# Which pressure gives the wanted lattice parameter b for K2OsBr2Cl4 (Imm2)

For K2OsBr2Cl4 (Imm2), I need the pressure that brings the lattice parameter b to 9.684 Å, within 0.020 Å. The runs use PBEsol in VASP 6.6.1. I can only run the calculation at 0, 0.5, 1, 1.5 and 2 GPa.

First run, at 1 GPa: 9.607 Å. I need to correct a value that is too low. Given that pressure usually shortens the lattice parameters, the setting to try is 0 GPa. It yields 9.784 Å. From a straight line through the last two runs: about 0.56 GPa. Next run at 0.5 GPa, the closest I can use. Result: 9.686 Å. This is close enough to 9.684 Å. The search ends after three runs.